This search goes through 12 films with (010) faces to find one with a work function of 4.537 eV within 0.060 eV. The calculations use PW91 in SIESTA 5.4.2, one crystal at a time.

The table below gives the mean nearest-neighbour distance of the candidates, as obtained in earlier calculations.

```
candidate        crystal structure                    film  mean nearest-neighbour distance (Å)
Ti2Si2GeC(010)                   –   8 Å, C at the surface                               2.3534
TiSiGe(010)                      –  8 Å, Ge at the surface                               2.5321
YPt(010)                      Pnma                   6.7 Å                               2.8513
Ti2Si2GeSn(010)                  –  8 Å, Sn at the surface                               2.5621
Ti2TaSi2Ge(010)                  –  8 Å, Ta at the surface                               2.5218
TiPdSi2(010)                Pmn2_1                  11.8 Å                               2.5205
CoAuSi2(010)                Pmn2_1                  11.0 Å                               2.3559
V3Ga(010)                     Cmmm                   8.3 Å                               2.5420
AlMo3(010)                    Immm                   8.8 Å                               2.6503
RuWO4(010)                    Cmmm                  10.3 Å                               1.9569
NiIrGe2(010)                P2_1/m                   5.4 Å                               2.4177
PtIrSi2(010)                P2_1/m                   5.3 Å                               2.3848
```

The choice of candidates is guided by earlier results for films with (010) faces, in which a larger mean nearest-neighbour distance mostly came with a smaller work function.

For YPt(010), the first crystal calculated, the result is 3.243 eV.

The result lies below the target. We therefore move to a smaller mean nearest-neighbour distance and calculate CoAuSi2(010) (2.3559 Å), which yields 4.628 eV.

Following a straight line through the last two results, the target should lie near a mean nearest-neighbour distance of 2.3884 Å. The closest remaining candidate, PtIrSi2(010) at 2.3848 Å, gives 4.703 eV.

The step to PtIrSi2(010) increased the distance to the target. Clearly the mean nearest-neighbour distance does not account for everything, so we continue. To bring the value down, we go to a larger mean nearest-neighbour distance. The candidate TiPdSi2(010), at 2.5205 Å, gives 4.593 eV.

It matches the target of 4.537 eV within the tolerance, and the search stops after four runs.